### Selection by minimum direct gap within crystals of three elements

The task is to identify, among 11 crystals of three elements, one with a minimum direct gap of 3.412 eV within 0.060 eV. Calculations with vdW-DF in SIESTA are carried out for one candidate at a time. Structural relaxation had been carried out in advance with PBE+D3(BJ), and the resulting geometries were used as given.

For all candidates the mean atomic mass is available in advance. The values are as follows.

```
candidate,structure,mean atomic mass (u)
LiScS2,P3m1,29.00
WTeS,R3m,114.50
ZnSn5O6,Cm,62.91
YAlO3,R3m,32.78
CdSiO3,C2/m,37.70
HgSiO3,C2/m,55.33
In2SeS,P-3m1,85.17
ZnSiO3,C2/m,28.29
MoSeS,Cm,68.99
Pd3P2S8,P-3m1,49.05
NbBiC2,R3m,81.48
```

Within crystals of three elements, earlier results suggest that the minimum direct gap is mostly smaller where the mean atomic mass is higher. The candidates are chosen with this in mind.

The first candidate is NbBiC2, whose minimum direct gap comes out as 0.991 eV. Since the value falls short of the target, the next candidate was chosen with a lower mean atomic mass. This is LiScS2, at 29.00 u, and the result was 1.370 eV. As the value is too low, the search moved to a lower mean atomic mass, taking ZnSiO3 (28.29 u). The outcome was 3.454 eV. This identifies the crystal sought, and no further candidates need to be examined.